Which of 9 crystals of space group I-42d has a lattice parameter a of 6.399 Å, within 0.030 Å? We answer this one candidate at a time. Each calculation uses SOGGA in VASP.

Below, each candidate appears with its known mean atomic mass.

| candidate | mean atomic mass (u) |
|---|---|
| NaGaSe2 | 62.66 |
| GaAgTe2 | 108.20 |
| GaAgSe2 | 83.88 |
| AgInTe2 | 119.47 |
| CdGeAs2 | 83.72 |
| CdGeP2 | 61.75 |
| InCuSe2 | 84.08 |
| CuInS2 | 60.62 |
| InAgSe2 | 95.16 |

Earlier results for crystals of space group I-42d show a pattern. Those with a higher mean atomic mass mostly have a larger lattice parameter a. This guides the choice.

1. We start with GaAgSe2. The result is 5.894 Å.
2. This is too low. So a crystal with a higher mean atomic mass comes next. That is GaAgTe2, with a mean atomic mass of 108.20 u. It gives 6.242 Å.
3. The linear estimate from the last two results is a mean atomic mass of about 119.17 u. The closest remaining candidate is AgInTe2, with 119.47 u. Its result is 6.402 Å.

6.402 Å is close enough to 6.399 Å. So AgInTe2 is the answer, found after three runs.